The task: find the pressure at which the volume per atom of ZnPbTe2 (P-6m2) comes to 33.670 Å³, within 0.100 Å³. The runs use PBE+D3(BJ) in GPAW 26.7.0. Only a limited set of settings is available. It consists of 0, 0.5, 1 and 1.5 GPa.

First try: 0 GPa. This gives 36.090 Å³.

Our value is too high. Because pressure lowers the volume per atom, the search moves toward 1 GPa. That run gives 34.292 Å³.

Draw a straight line through the last two results. It hits the target at about 1.35 GPa. We run the nearest setting, 1.5 GPa, and get 33.676 Å³.

This is within the tolerance. The search ends.

Here are the runs, in the order in which they were carried out.

| pressure (GPa) | volume per atom (Å³) |
|---|---|
| 0 | 36.090 |
| 1 | 34.292 |
| 1.5 | 33.676 |